Biaxial strain in the (0001) plane required for a target mean nearest-neighbour distance in BN (P-6m2)

At which biaxial strain in the (0001) plane does the mean nearest-neighbour distance of BN (P-6m2) come to 1.44 Å, within 0.01 Å? Calculations with LDA in ABINIT 10.8.3 answer this. Calculations can be run only at the following settings: -3, -2, -1 and 0 %.

We start at −2 %, which gives 1.41 Å. With the result too low, the choice of the next setting follows from the fact that stretching a crystal usually moves its atoms apart. Running 0 % gives 1.44 Å. That result is close enough to 1.44 Å, and the search stops.